The task is to identify which of 12 crystals of space group P6/mmm has a maximum zone-centre phonon frequency without LO shift of 848.9 cm⁻¹ within 20.0 cm⁻¹. Candidates are calculated one after another with PBEsol, using VASP. The candidates are listed below together with their mean nearest-neighbour distance, taken from earlier calculations.

| candidate | mean nearest-neighbour distance (Å) |
|---|---|
| ZrCo3B2 | 2.17 |
| NbB2 | 2.00 |
| SrGa2Ag3 | 2.80 |
| SrGa2Ir3 | 2.65 |
| WB2 | 1.96 |
| NbGa2 | 2.63 |
| YSi2 | 2.58 |
| CaCu5 | 2.54 |
| ScB2 | 2.04 |
| Mo | 2.53 |
| CaHg2 | 3.00 |
| NiSn | 2.61 |

Earlier results for crystals of space group P6/mmm show that those with a larger mean nearest-neighbour distance mostly have a lower maximum zone-centre phonon frequency without LO shift. This was used to guide the choice of candidates.

The calculation for ScB2, chosen as the first candidate, gives 768.3 cm⁻¹. As the value falls short of the target, a candidate with a smaller mean nearest-neighbour distance is chosen, namely WB2 (1.96 Å), which yields 860.6 cm⁻¹. As this value lies within the tolerance of the target, the search among the crystals was concluded with this candidate.